A crystal with a chosen effective hole mass among crystals that contain phosphorus

I ask which of 9 crystals that contain phosphorus has an effective hole mass of 0.263 mₑ, within 0.030 mₑ, and calculate the effective hole mass for one candidate at a time with vdW-DF-C09 in SIESTA 5.4.2. Before these calculations I relaxed the crystal structures with a different method, PBEsol. Earlier calculations give the following values of band gap for the candidates.

```
candidate	structure	band gap (eV)
AlIn3As2P2	Cm	0.693
AlInP2	P-4m2	1.539
B6P	R-3m	2.452
Ga5In3P8	Pm	1.118
AlBP2	P-4m2	0.570
Ca2MgP2H4O10	P-1	5.609
GaAlP2	P-4m2	1.488
B2PN	I-42d	2.328
Al2Ga4SbP5	Cm	0.627
```

The choice is guided by a trend seen earlier for crystals that contain phosphorus. Where the band gap is larger, the effective hole mass is mostly larger as well.

I start with Ca2MgP2H4O10 and obtain 2.886 mₑ.

That is too high, so I turn to a crystal with a smaller band gap: Ga5In3P8, whose band gap is 1.118 eV. It gives 0.215 mₑ.

A linear estimate from the last two results places the target near a band gap of 1.199 eV. The closest remaining candidate is GaAlP2 (1.488 eV). It gives 0.277 mₑ.

The search is complete after three runs, since this is the crystal sought.